To find a crystal with an effective electron mass of 0.402 mₑ, within 0.020 mₑ, among 11 crystals that contain silicon, we calculate the effective electron mass of the candidates one by one, with r2SCAN in the unnamed code.

Before choosing, we list the minimum direct gap of each candidate, which earlier calculations have already provided.

```
candidate   structure  minimum direct gap (eV)
Si4Ge5Sn        I-4m2                     0.44
AgSiBO4           I-4                     3.51
Hf2SiGeO8       I-4m2                     5.69
Si3GeSeN4O         P1                     4.26
La2SiGeO7          Cm                     4.95
SiS2           C222_1                     3.10
Si2PbN4         I-42d                     1.47
HfSiO4           Cmmm                     2.42
SiGeSn2O8        Cmm2                     2.34
SiGeSnCO8        Imm2                     2.84
Sr3Si2P4         C2/c                     1.44
```

For crystals that contain silicon, earlier results suggest that where the minimum direct gap is larger, the effective electron mass is mostly larger as well. That points us toward the next candidate.

The first candidate is AgSiBO4, and its effective electron mass comes out as 0.504 mₑ. Since the value is too high, we pick a candidate with a smaller minimum direct gap. That is SiGeSnCO8, at 2.84 eV, which yields 0.395 mₑ. With this crystal the target of 0.402 mₑ is met, and the search ends after two runs.